The pressure is varied until the volume per atom of HfO2 (P4_2/nmc) comes to 10.347 Å³, within 0.030 Å³. The runs use PET-OMAD-S in UPET. A run can be set up at 0, 2.5, 5, 7.5 and 10 GPa, but not at any other setting.

The first run, at 0 GPa, gives 10.867 Å³.
The current result is too high, and pressure lowers the volume per atom. The search therefore continues with 2.5 GPa, which gives 10.719 Å³.
The change was in the right direction but too small. Continuing to 5 GPa gives 10.584 Å³.
Drawing a straight line through the last two results puts the target near 9.4 GPa. The next run is at 10 GPa, the nearest setting available, and gives 10.360 Å³.
This is within the tolerance, and the search ends after four runs.

Below is a summary of all the runs, kept in the order in which they were done.

| pressure (GPa) | volume per atom (Å³) |
|---|---|
| 0 | 10.867 |
| 2.5 | 10.719 |
| 5 | 10.584 |
| 10 | 10.360 |